The aim was to find which of 12 films with (100) faces that contain selenium had a surface energy of 0.216 J/m², within 0.030 J/m². The surface energy was calculated for one candidate at a time with r2SCAN in VASP. Earlier calculations had already given the mean nearest-neighbour distance of every candidate. These values are listed below.

\begin{tabular}{lrrr}
\hline
candidate & crystal structure & film & mean nearest-neighbour distance (Å) \\
\hline
Cd2SeS(100) & Pmn2\_1 & 6.3 Å & 2.52 \\
Zn5SeS4(100) & Imm2 & 7.7 Å & 2.29 \\
ZrSeO(100) & P4/nmm & 7.3 Å & 2.34 \\
Hg3Te2Se(100) & I-4m2 & 4.5 Å & 2.69 \\
ZrSiSe(100) & P4/nmm & 9.0 Å & 2.65 \\
Pb4TeSeS2(100) & C2/m & 14.0 Å & 2.82 \\
ZnCd2SeS2(100) & I-4m2 & 6.1 Å & 2.43 \\
Cd3TeSeS(100) & Imm2 & 4.4 Å & 2.56 \\
Pb2SeS(100) & P4/nmm & 8.5 Å & 2.80 \\
GaTlSe2(100) & I4/mcm & 11.9 Å & 2.63 \\
Cd5Te4Se(100) & I-4m2 & 9.1 Å & 2.74 \\
HfSiSe(100) & P4/nmm & 3.6 Å & 2.53 \\
\hline
\end{tabular}

Previous results for films with (100) faces that contain selenium indicated that the surface energy mostly fell as the mean nearest-neighbour distance rose, those with a larger mean nearest-neighbour distance having a lower surface energy. The search followed this.

ZnCd2SeS2(100) came first and gave a surface energy of 0.462 J/m². Since the value exceeded the target, Cd2SeS(100), with its larger mean nearest-neighbour distance of 2.52 Å, was taken next, giving 0.432 J/m². Being too high, the result pointed to a larger mean nearest-neighbour distance. GaTlSe2(100) (2.63 Å) was calculated next and gave 0.205 J/m². The crystal sought had been found, after three runs.